Exercise: search 10 crystals that contain boron for a density of 4.6 g/cm³. The tolerance is 0.1 g/cm³. We calculate one candidate at a time with r2SCAN in the unnamed plane-wave code.

The mean atomic mass of each candidate is already known. It is listed below.

\begin{tabular}{lrr}
\hline
candidate & structure & mean atomic mass (u) \\
\hline
V4In2BO & P-3m1 & 58 \\
Hf3B2 & P4/mbm & 111 \\
Ga3BSbP3 & Pmm2 & 54 \\
B5As2PN2 & R3m & 26 \\
InB3P2N2 & Cm & 30 \\
InBAs2 & R3m & 69 \\
Mg6Zn2BN & P4/mmm & 30 \\
Ga4BSb2As3 & R3m & 76 \\
Al2InB3Sb3As3 & Cm & 66 \\
Cd3BN3 & P4/mmm & 56 \\
\hline
\end{tabular}

Earlier results give us a guide for crystals that contain boron. The mean atomic mass and the density mostly rise together in them. So a higher mean atomic mass points to a higher density. The search begins with InBAs2, which gives 5.5 g/cm³. That value is too high. A lower mean atomic mass should help, so we try V4In2BO (58 u). The result is 6.9 g/cm³. With V4In2BO, the search took a step backwards. The mean atomic mass is evidently not the only influence. We keep searching. We are above the target. We therefore move to a lower mean atomic mass. The candidate InB3P2N2 has 30 u and gives 3.8 g/cm³. The last result lies below the target. We pick Ga3BSbP3, since its mean atomic mass of 54 u is higher. Its result is 4.6 g/cm³. The tolerance is met. We have found the crystal after four runs.